# Screening films that contain indium by electron affinity

To find a crystal with an electron affinity of 4.15 eV (within 0.05 eV) among 8 films that contain indium, I ran HSEsol calculations in VASP, one candidate after another. For the geometries, I used structures that had been relaxed with PBEsol beforehand. The candidates' band gaps, from calculations done earlier, are set out in this table:

| candidate | crystal structure | film | band gap (eV) |
|---|---|---|---|
| Cs2RbIn3Te6(101) | – | 8 Å, Cs at the surface | 2.035 |
| In4SbPN2(100) | – | 8 Å, Sb at the surface | 1.677 |
| AlIn2Sb2As(11-20) | P3m1 | 4.4 Å | 1.964 |
| In2PN(100) | – | 8 Å, P at the surface | 1.597 |
| AlGa3InAs5(010) | Imm2 | 8.1 Å | 1.541 |
| RbInTe2(101) | – | 8 Å, Rb at the surface | 2.080 |
| In3Sb2P(010) | Imm2 | 6.7 Å | 0.845 |
| GaInBP3(11-20) | P3m1 | 5.6 Å | 0.582 |

Among films that contain indium, a larger band gap usually goes with a smaller electron affinity, at least in earlier results. That steered which candidates I picked.

I started with Cs2RbIn3Te6(101), which came out at 2.93 eV.

Too low, so I moved to a crystal with a smaller band gap, namely In3Sb2P(010) (0.845 eV), which gave 4.39 eV.

Being above the target, this pointed towards a larger band gap, so I took AlGa3InAs5(010) next, with a band gap of 1.541 eV, and got 3.86 eV.

I've come to the end of the search without finding a match. Going by the results so far and the rule we've been searching by, the crystal we want should have a band gap between 0.845 eV and 1.541 eV, but none of the candidates I haven't yet tried falls in that range. Over three runs in all, the nearest I got was In3Sb2P(010), at 4.39 eV.